Goal: the number of layers at which the band gap of GeSe (Pnma) reaches 0.888 eV, within 0.010 eV. Calculations use LDA in PySCF 2.15.1. Before these calculations, the geometries were relaxed with rev-vdW-DF2. Calculations can be done for 1, 2, 3 and 5 layers and for no other settings.

The first run is at 5 layers. It gives 0.731 eV.

Run one was at an extreme setting. The value was below the target. Only one direction is left to search. 3 layers was tried next. Result: 0.805 eV.

The last step went the right way but not far enough. The next run is at 2 layers. It gives 0.883 eV.

This is close enough. The search is complete after three runs.